The aim was to find the shear strain between [110] and [001] for which the minimum direct gap of ZnS (zinc blende) equals 3.24 eV to within 0.01 eV. To this end, G0W0@LDA calculations were run with ABINIT 10.8.3. The crystal structures had been relaxed beforehand with PBEsol. The accessible settings are restricted to 0, +1.5, +3 and +4.5 %, and no runs are possible at any other value.

At 0 %, a value of 3.40 eV was obtained in the first run. A value above the target was obtained in the first run, which used a setting at one end of the range. The search is therefore continued on the one remaining side, with +1.5 %. The result is 3.35 eV. According to a straight line through the last two runs, the target lies at about +4.8 %. The closest setting available, +4.5 %, gave 3.24 eV. The target of 3.24 eV is thus met within the tolerance, and the search is ended after three runs.